**Screening of films that contain carbon by surface energy**

This section describes a search among 10 films that contain carbon for a surface energy of 1.97 J/m², with a tolerance of 0.07 J/m². Calculations are performed with SevenNet-0 in SevenNet, one candidate at a time.

Earlier calculations provide the mean nearest-neighbour distance for each candidate. These values are collected below.

| candidate | crystal structure | film | mean nearest-neighbour distance (Å) |
|---|---|---|---|
| Zr3CN2(10-10) | P-3m1 | 8.5 Å | 2.182 |
| Nb2AlC(10-10) | P6_3/mmc | 10.8 Å | 2.327 |
| ZrHfCN(110) | P4/mmm | 6.9 Å | 2.255 |
| MgCd2C3N6(010) | C2/m | 5.2 Å | 1.474 |
| Nb2CN(100) | Imm2 | 7.5 Å | 2.152 |
| Mg3NiC4(010) | Immm | 4.3 Å | 1.699 |
| Hf2CN(10-10) | P-3m1 | 8.2 Å | 2.248 |
| ZrHf2C3(10-10) | P-3m1 | 8.5 Å | 2.228 |
| Hf4CN(100) | Cmmm | 7.6 Å | 2.205 |
| LaNi2B2C(100) | I4/mmm | 5.7 Å | 1.846 |

Among films that contain carbon, earlier results show that the surface energy is mostly higher where the mean nearest-neighbour distance is larger. The candidates are chosen with this in mind.

The search starts with Mg3NiC4(010), which gives 0.91 J/m².

A larger mean nearest-neighbour distance is sought in the next candidate because the last result lies below the target. This leads to Nb2CN(100), with 2.152 Å, which gives 1.98 J/m².

This crystal is therefore accepted as the one looked for, and the search is concluded.